The search covers 9 films that contain aluminium, looking for an electron affinity of 3.995 eV with a tolerance of 0.060 eV. Each candidate is calculated separately with PBE in GPAW 26.7.0. Geometries come from a separate, earlier relaxation with PBEsol. Earlier calculations give the band gap of each candidate, listed in the table below.

```
candidate         crystal structure                     film  band gap (eV)
Al2GaP3(11-20)                 P3m1                    3.9 Å           2.11
Al6SeC3S2(10-10)                  –  10 Å, Al at the surface           1.57
AlIn4Sb5(100)                  Imm2                    6.9 Å           0.19
SrAlGeH(11-20)                 P3m1                    4.2 Å           0.47
Al3GaP4(010)                     Cm                    3.9 Å           2.16
AlInAsP(010)                     Pm                    6.1 Å           0.44
Al2CO(11-20)                    R3m                    8.1 Å           0.18
InAlSb2(11-20)                  R3m                    4.5 Å           1.31
AlIn5As6(010)                    Cm                   12.8 Å           0.84
```

Among films that contain aluminium, a larger band gap mostly goes with a smaller electron affinity, according to earlier results. The search uses this trend to pick the next candidate. The search opens with AlInAsP(010), at 4.739 eV. The next candidate, Al6SeC3S2(10-10), has a larger band gap of 1.57 eV, chosen because the last result was too high. Its result is 3.155 eV. Following a straight line through the two latest results, the target lies at a band gap near 0.97 eV, so AlIn5As6(010) (0.84 eV), the nearest remaining candidate, is tried and gives 3.978 eV. This crystal meets the target of 3.995 eV, so the search ends after three runs.